## What strain along [001] under uniaxial stress brings the uniaxial stress of FeCo (Cmmm) to a target value

Here the goal is a uniaxial stress of -2.53 GPa for FeCo (Cmmm), within 0.30 GPa, and the setting to vary is strain along [001] under uniaxial stress. All runs use PBEsol in VASP. Settings other than -1, -0.5, +0.5 and +1 % could not be run, so only those values are covered.

The first run, at -0.5 %, gives -1.28 GPa. Given that more stretching needs more tensile stress and that the result is too high, -1 % is next. That run returned -2.58 GPa. That is within tolerance of the target, so the search stops here.